### Identification of a crystal with a given electron affinity among films with (111) faces

The aim is to identify, among 11 films with (111) faces, a crystal with an electron affinity within 0.1 eV of 1.0 eV. The electron affinity is obtained with LDA in GPAW for a single candidate at a time.

The band gap of each candidate, known from earlier calculations, is listed in the table below.

| candidate | crystal structure | film | band gap (eV) |
|---|---|---|---|
| K2Se(111) | antifluorite | 4.3 Å | 1.95 |
| Cs2TeCl6(111) | Fm-3m | 11.6 Å | 2.43 |
| C(111) | diamond | 10.3 Å, H-capped | 2.81 |
| Ge(111) | diamond | 9.8 Å, H-capped | 0.47 |
| Ag6SeO2(111) | – | 8 Å, Se at the surface | 0.96 |
| Si(111) | diamond | 12.6 Å, H-capped | 0.85 |
| K2S(111) | antifluorite | 12.5 Å | 2.17 |
| Ag2O(111) | – | 8 Å, O at the surface | 0.62 |
| Cs2SnCl6(111) | Fm-3m | 11.5 Å | 2.59 |
| CsLiGeCl6(111) | – | 11 Å, Li at the surface | 1.74 |
| Ag6SO2(111) | – | 8 Å, S at the surface | 1.00 |

Within films with (111) faces, earlier calculations show that a smaller electron affinity mostly accompanies a larger band gap. Candidates are chosen with this in mind.

The first candidate is Cs2SnCl6(111), for which the electron affinity comes out as 4.4 eV. As the result exceeds the target, the next candidate should have a larger band gap. C(111), with 2.81 eV, gives 1.0 eV. This crystal is the one sought, and the search concludes after two runs.